# Mean nearest-neighbour distance of Ta3Si5 (P4/mmm) as a function of pressure

The aim is to find the pressure at which the mean nearest-neighbour distance of Ta3Si5 (P4/mmm) reaches 2.6856 Å, within 0.0040 Å. This is determined with r2SCAN calculations in VASP 6.6.1. Runs are available at 0, 5, 10 and 15 GPa and at no intermediate or further settings.

The run at 0 GPa is the first and gives 2.7203 Å.

It is known that pressure usually brings the atoms closer together. With the current value too high, this points to 10 GPa as the next setting. The run gave 2.6728 Å.

A linear estimate from the last two results gives about 7.3 GPa. The closest setting that can be used is 5 GPa, and it gives 2.6947 Å.

Neither 5 GPa nor 10 GPa gives a result within the tolerance, although 2.6856 Å lies between the two, and no setting lies between them. Of the two, 5 GPa is closer, with 2.6947 Å. A linear estimate puts the target at about 7.1 GPa.